Runs with PBEsol in VASP are to find the pressure at which the lattice parameter a of WSi2 (I4/mmm) is 3.157 Å, within 0.002 Å. The settings are limited to 0, 2.5, 5 and 10 GPa.

Run 1, at 2.5 GPa, gives 3.192 Å.

So far the value is too high. It is known that pressure usually shortens the lattice parameters, so the next run uses 5 GPa and gives 3.180 Å.

A straight line through the last two results points to about 9.8 GPa. 10 GPa is the nearest setting and gives 3.158 Å.

That meets the target of 3.157 Å within tolerance after three runs. Search complete.